The biaxial strain in its plane that gives GaInS2 (single layer) a chosen minimum direct gap

Here, PBEsol+SOC calculations in GPAW 26.7.0 locate the biaxial strain in its plane that gives GaInS2 (single layer) a minimum direct gap of 1.60 eV to within 0.03 eV. Before these calculations, a relaxation with PBEsol fixed the crystal structures. Runs are possible at -3, -1.5, 0, +1.5 and +3 % only.

The first run, at 0 %, gives 2.15 eV. The value is too high, and a single run gives no direction, so the next run uses -3 %. It yields 2.27 eV. The step went the wrong way, so the run at +1.5 %, on the other side, follows and gives 1.85 eV. By a linear estimate from the last two runs, the target lies at about +4.2 %. At the nearest setting, +3 %, the result is 1.58 eV. This result is close enough to 1.60 eV, and the search ends after four runs.